You wanted to know what biaxial strain in its plane brings the band gap of GaTe (single layer) to 1.36 eV, give or take 0.02 eV. I ran PBE calculations in VASP 6.6.1 to find out. The set-up only allows runs at 0, +0.8, +1.6 and +2.4 %, so I can't check any intermediate values.

I started at 0 %, which gave 1.42 eV.
The first run used a setting at one end of the range, and its result was too high. That leaves only the settings on one side, so I tried +1.6 % next, which gave 1.25 eV.
A straight line through the last two runs reaches the target at about +0.56 %. The nearest available setting is +0.8 %, which gave 1.37 eV.
That falls within the tolerance, so no further runs were needed.